### Status of the search among crystals of space group R32 for a wanted density of states near the Fermi level

The question is which of 9 crystals of space group R32 has a density of states near the Fermi level of 0.71 states/eV per atom, within 0.01 states/eV per atom. I answer it by calculating the candidates one after another with PBE in GPAW. Earlier calculations already provide the volume per atom of each candidate. I list these values here.

```
candidate,volume per atom (Å³)
FeNiO3,9.351
VCr2N3,8.276
VMo2N3,9.672
IrRu5,13.831
Ba3SiGe2Sn3,32.466
Zn5Sb,19.702
Ni3S2,13.478
VW2N3,9.790
VCrO3,10.145
```

Earlier results for crystals of space group R32 show that those with a larger volume per atom mostly have a lower density of states near the Fermi level, and I used this to guide my choice.

I started with Zn5Sb. Its density of states near the Fermi level comes out as 0.28 states/eV per atom. Since the result is too low, I moved to VCr2N3, whose volume per atom is smaller at 8.276 Å³. The result is 0.72 states/eV per atom. This crystal is the one that matches the target of 0.71 states/eV per atom, so the search is complete.